Target effective electron mass in crystals that contain phosphorus

Search among 14 crystals that contain phosphorus for an effective electron mass of 1.634 mₑ (tolerance 0.060 mₑ). Each candidate run separately, PBE in GPAW. Candidates with their minimum direct gap, as calculated before:

```
candidate   structure  minimum direct gap (eV)
CdSiP2          I-42d                      1.4
Al2GaSb2P          Cm                      0.8
Li3PSe4         I-42m                      1.9
CdP2           Pna2_1                      1.7
Li2NbPO6           R3                      3.1
ScAl2BP4         P3m1                      0.8
GaIn2P3         I-4m2                      0.6
Al4As3P          Pmm2                      1.5
Ba3MgP2O       P4/mmm                      0.6
LiMgP          P4/nmm                      1.8
LiPS3            C2/m                      2.1
Ag2P2Te3S3         Cm                      0.8
Bi4PIO4          C2/m                      0.4
AlIn2As2P       I-4m2                      0.5
```

Among crystals that contain phosphorus, those with a larger minimum direct gap have mostly had a larger effective electron mass in earlier results, so the search uses minimum direct gap as a guide. First candidate: Al4As3P. Effective electron mass: 0.312 mₑ. Below target, so larger minimum direct gap next: Li2NbPO6, minimum direct gap 3.1 eV, gives 1.598 mₑ. This crystal fits. No further candidates checked.